The task for AlGa7Sb8 (Pmm2) is to find the biaxial strain in the (001) plane that brings its density to 5.601 g/cm³, within 0.008 g/cm³, using LDA calculations in CP2K 2026.2. Of all possible settings, only -2.4, -1.6, -0.8 and 0 % can be used in a run.

The search starts at -2.4 %, which gives 5.703 g/cm³. Because stretching a crystal usually lowers its density, a value that is too high means stepping toward -1.6 %. Result: 5.650 g/cm³. Drawing a straight line through the two latest results puts the target at about -0.86 %, so -0.8 % is used as the nearest available setting. Result: 5.599 g/cm³. This meets the tolerance. Search finished.